Which of 12 crystals that contain cobalt has a density of 6.49 g/cm³, within 0.20 g/cm³? I worked through them one at a time with PBEsol calculations in VASP. These are the candidates and their mean atomic mass, which I already had.

```
candidate      structure  mean atomic mass (u)
Al8CoCuRh2Ru4       Cmmm                  59.3
Mn2CoO3            P-3m1                  36.1
Ti5Co11             P4mm                  55.5
FeCoNi2Pt4          Pmmm                 126.6
Ti2Al5Co          P4/mmm                  36.2
InCo2P              P2_1                  65.9
Co3S4              Fd-3m                  43.6
CoS            NiAs type                  45.5
Zr6AlCoSb          P-62c                  83.9
Co3Si4Ge              R3                  45.2
TiCoNi2Si8          Cmmm                  37.4
FeCoNiPd            Pmm2                  70.0
```

In earlier results for crystals that contain cobalt, the ones with a higher mean atomic mass mostly had a higher density, which is what I used here. The first candidate is InCo2P, and its density comes out as 8.11 g/cm³. Since the value is too high, the next choice is Ti5Co11, whose mean atomic mass is lower at 55.5 u. The result is 8.01 g/cm³. This is too high, so a crystal with a lower mean atomic mass is next: Co3S4, with 43.6 u. It gives 5.29 g/cm³. Fitting a straight line to the last two results, the target should be at a mean atomic mass of roughly 48.9 u. The closest remaining candidate is CoS (45.5 u), which gives 6.36 g/cm³. This is the one, and the search ends here.